## Crystals of space group P4/mmm screened for a given formation energy

The question was which of 11 crystals of space group P4/mmm would give a formation energy of −0.373 eV/atom, with a tolerance of 0.070 eV/atom. Candidates were calculated one after the other with SevenNet-0 in SevenNet. The mean nearest-neighbour distance of each candidate was already known from earlier calculations and is listed below.

```json
[
  {"candidate": "CdPbSe2", "mean nearest-neighbour distance (Å)": 2.9979},
  {"candidate": "HfPbSO2", "mean nearest-neighbour distance (Å)": 2.3344},
  {"candidate": "Al3NiRh2", "mean nearest-neighbour distance (Å)": 2.5672},
  {"candidate": "WMoSi4", "mean nearest-neighbour distance (Å)": 2.6086},
  {"candidate": "HfGeSO2", "mean nearest-neighbour distance (Å)": 2.3017},
  {"candidate": "HfTi3N4", "mean nearest-neighbour distance (Å)": 2.1203},
  {"candidate": "MnAl2Co", "mean nearest-neighbour distance (Å)": 2.5094},
  {"candidate": "Mn2FePd9", "mean nearest-neighbour distance (Å)": 2.7577},
  {"candidate": "HfSnSO2", "mean nearest-neighbour distance (Å)": 2.3225},
  {"candidate": "LuPb2AsSe6", "mean nearest-neighbour distance (Å)": 2.7500},
  {"candidate": "Sr2TiTaO6", "mean nearest-neighbour distance (Å)": 2.1696}
]
```

We used a trend seen in earlier results for crystals of space group P4/mmm: a larger mean nearest-neighbour distance mostly went with a higher formation energy.

1. The first candidate was HfSnSO2, whose formation energy came out at −1.945 eV/atom.
2. Since the value was too low, the next candidate had a larger mean nearest-neighbour distance. This was Mn2FePd9, with a mean nearest-neighbour distance of 2.7577 Å, and it gave −0.163 eV/atom.
3. The last two results, joined by a straight line, suggested a mean nearest-neighbour distance of about 2.7064 Å. The next run was therefore for LuPb2AsSe6, at 2.7500 Å, and gave −0.398 eV/atom.

This was the crystal in question, found after three runs.